Here the goal is a mean nearest-neighbour distance of 2.183 Å for Ba2HfTiO6 (P4/mmm), within 0.002 Å, and the setting to vary is biaxial strain in the (001) plane. All runs use PET-OMat-S+D3(BJ) in UPET. Keep in mind that calculations could only be done for -1.5, 0, +1.5 and +3 %.

Starting at -1.5 %, the result is 2.173 Å. Here the physics helps: stretching a crystal usually moves its atoms apart. With the current value too low, the search moves to +1.5 %, giving 2.196 Å.

From a linear estimate through the last two runs, the target should be near -0.2 %. The closest available setting, 0 %, gives 2.184 Å. With that, the target is met within tolerance and no further runs are needed.